### How we picked a crystal by its minimum direct gap from crystals of space group P3m1

The search ran over 10 crystals of space group P3m1, looking for a minimum direct gap of 3.78 eV within 0.08 eV. Candidates were calculated one after another with HSE03 in VASP 6.6.1. Before any of this, the crystal structures had been relaxed with PBE+D3(BJ).

This was the mean atomic mass we already knew for each candidate:

| candidate | mean atomic mass (u) |
|---|---|
| SiSeS | 46.4 |
| Hf3SnSe5S3 | 95.4 |
| W2Mo2Se5S3 | 87.6 |
| W2Mo2SeS7 | 71.9 |
| Na2CuBr2Cl | 50.8 |
| ZrHf3Se5S3 | 93.1 |
| Li2CuBr2Cl | 45.4 |
| WMoTeSe3 | 107.4 |
| Hf3PtSe5S3 | 101.8 |
| Ga3InTeSe3 | 86.1 |

We relied on a trend from earlier results for crystals of space group P3m1: a higher mean atomic mass mostly came with a smaller minimum direct gap.

We started with ZrHf3Se5S3, which gave 1.66 eV. To bring the value up, the next pick had a lower mean atomic mass. It was Li2CuBr2Cl, whose mean atomic mass was 45.4 u, and the result was 3.82 eV. So this was the crystal we had been looking for.